Which of the boron-doped crystals has the wanted maximum gap near the Fermi level

The task is to find which of 10 boron-doped crystals has a maximum gap near the Fermi level of 5.3 eV, within 0.2 eV. We calculate the maximum gap near the Fermi level for one candidate at a time with r2SCAN+D3(BJ)-ATM in the unnamed plane-wave code. From earlier calculations we already know the change in volume per atom of every candidate. The values are collected here:

| candidate | crystal structure | defect | change in volume (%) |
|---|---|---|---|
| Cu2ZnSnS4 | I-4 | B-doped, cell of 32 atoms | -4.9 |
| BeSnAsP | Cc | B-doped, cell of 32 atoms | -1.4 |
| ZnGa2O4 | spinel | B-doped, cell of 56 atoms | -1.2 |
| Al5Ga3AsP7 | R3m | B-doped, cell of 48 atoms | -2.0 |
| SiO2 | P4_2/mnm | B-doped, cell of 24 atoms | 1.4 |
| InGaZnO4 | R3m | B-doped, cell of 28 atoms | -3.0 |
| MgCu2SiS4 | Pmn2_1 | B-doped, cell of 32 atoms | -2.3 |
| MgSiO3 | Cmcm | B-doped, cell of 60 atoms | 1.1 |
| CdCN2 | R-3m | B-doped, cell of 64 atoms | 0.0 |
| ZnS | zinc blende | B-doped, cell of 54 atoms | -1.2 |

For boron-doped crystals, earlier results suggest that the change in volume per atom and the maximum gap near the Fermi level rise together: a larger change in volume per atom mostly means a larger maximum gap near the Fermi level. The choice of candidate follows this rule.

We start with B-doped MgCu2SiS4, which gives 2.5 eV.

We are below the target. The next crystal, B-doped MgSiO3, has a larger change in volume per atom (1.1 %) and gives 5.2 eV.

Its value is close enough to 5.3 eV, which makes it the crystal we wanted. The search took two runs.